We calculate the ionisation energy of 12 sheets that contain cadmium one by one with PBE+D3(BJ) in VASP until one reaches 7.88 eV within 0.03 eV.

The following table shows the band gap of each candidate, taken from earlier calculations.

\begin{tabular}{lrr}
\hline
candidate & form & band gap (eV) \\
\hline
ZnCd2Cl6 & 2 layers & 3.842 \\
CdCl2 & 5 layers & 3.548 \\
ZnCd3Cl8 & 2 layers & 3.787 \\
CaCdBr4 & single layer & 3.397 \\
ZnCdCl4 & single layer & 4.099 \\
CaCdH4O4 & 3 layers & 2.733 \\
Cd3HgBr3Cl5 & single layer & 2.698 \\
HfCdCl6 & single layer & 3.719 \\
CdBr2 & 2 layers & 3.043 \\
Cd2HgCl6 & 2 layers & 2.742 \\
CdMoTeO6 & 2 layers & 3.110 \\
CdGeCl6 & single layer & 2.606 \\
\hline
\end{tabular}

The choice follows a trend from earlier results for sheets that contain cadmium: where the band gap is larger, the ionisation energy is mostly higher as well.

1. Our first calculation, for CdGeCl6, gives an ionisation energy of 7.71 eV.
2. The value falls short of the target, so we move to Cd3HgBr3Cl5, whose band gap of 2.698 eV is larger. It gives 7.38 eV.
3. For Cd3HgBr3Cl5, the result departs from the target despite the rule of thumb. The band gap alone does not determine the outcome. To bring the result up, we take a crystal with a larger band gap, namely CdBr2 at 3.043 eV. Its result is 7.20 eV.
4. The rule of thumb fails for CdBr2, whose result moves away from the target. Other factors besides the band gap play a part. We continue with CaCdBr4, whose band gap is larger at 3.397 eV, because the last result is too low. This yields 7.38 eV.
5. The result is too low. A larger band gap points to ZnCd3Cl8, with 3.787 eV, and the calculation gives 7.88 eV.

This crystal meets the target of 7.88 eV, and the search stops.